**Log: screening crystals that contain gallium by formation energy**

Target: a formation energy of 0.239 eV/atom, within 0.050 eV/atom, among 9 crystals that contain gallium. Calculations are r2SCAN in VASP, one candidate per run. The mean nearest-neighbour distance for every candidate is known from previous runs. Here they are:

| candidate | mean nearest-neighbour distance (Å) |
|---|---|
| GaBSb2 (R3m) | 2.3885 |
| Ga2AsN (Pmn2_1) | 2.0722 |
| Ga5GePb2 (P3m1) | 2.6277 |
| AlGa3InSbAs4 (Cm) | 2.4897 |
| Ga6Bi5Sb (Pmm2) | 2.7210 |
| GaRe3 (I4/mmm) | 2.6790 |
| Sc2GaInN4 (Cm) | 2.1956 |
| LuGaO3 (cubic perovskite) | 2.0472 |
| GaFe6Si (R-3m) | 2.4179 |

From what I have seen before for crystals that contain gallium, the mean nearest-neighbour distance and the formation energy tend to rise together. I pick candidates on that basis.

1. Starting with GaFe6Si, I get a formation energy of -0.133 eV/atom.
2. Too low. I moved to AlGa3InSbAs4, whose mean nearest-neighbour distance is larger (2.4897 Å), and got -0.398 eV/atom.
3. AlGa3InSbAs4 went the wrong way, contrary to the rule of thumb. Clearly the mean nearest-neighbour distance is not the only factor. To bring the value up I chose GaRe3, whose mean nearest-neighbour distance of 2.6790 Å is larger. Its result is 0.251 eV/atom.

Close enough to 0.239 eV/atom. This is the one.